**Finding the biaxial strain in the (001) plane that gives FeTeSe (Pmn2_1) the wanted volume per atom**

For FeTeSe (Pmn2_1), we search for the biaxial strain in the (001) plane that gives a volume per atom of 18.674 Å³ within 0.050 Å³, calculating each setting with PBE in GPAW. Keep in mind that calculations are available only at -1, 0, +1 and +2 %, so the answer has to be one of these settings.

The calculation at 0 % comes out at 18.964 Å³.

So far the result is too high. Recall that stretching a crystal usually gives it more volume. Following that, we try -1 % next and obtain 18.649 Å³. The result lies within the tolerance, and we are done.